Which of 11 crystals of space group R-3m has a density of 3.5 g/cm³, within 0.2 g/cm³? To find out, we calculate the density of one candidate after another with PBE in VASP.

The following table lists the candidates together with their known mean atomic mass.

```
candidate	mean atomic mass (u)
NaLuSe2	88.98
Nb2AgRu3	99.48
LiErSe2	83.04
BePbS2	70.08
Ti2Si	41.27
ZrHfV2H8	31.64
Zr2TiAl	64.32
NaTlO2	64.84
Ti2Al3	35.34
BaPbCl2F2	75.57
Li4BrCl3	26.75
```

Earlier results for crystals of space group R-3m show that those with a higher mean atomic mass mostly have a higher density. This guides the choice of the next candidate.

We start with Ti2Si, which gives 3.9 g/cm³. This is too high, so a crystal with a lower mean atomic mass is next: Ti2Al3, whose mean atomic mass is 35.34 u. It gives 3.5 g/cm³. This is the crystal that was looked for, so the search ends here.